At which pressure does the volume per atom of Al12CuIr3 (Pmm2) come to 15.3 Å³, within 0.1 Å³? This is determined with PET-OMat-S in UPET 0.3.1. Runs exist for 0, 2.5, 5 and 10 GPa and for no other setting.

The first run, at 5 GPa, gives 15.1 Å³. As pressure lowers the volume per atom and the result so far is too low, the search moves to 2.5 GPa, giving 15.3 Å³. The result matches the target of 15.3 Å³ within tolerance, and no further runs are needed.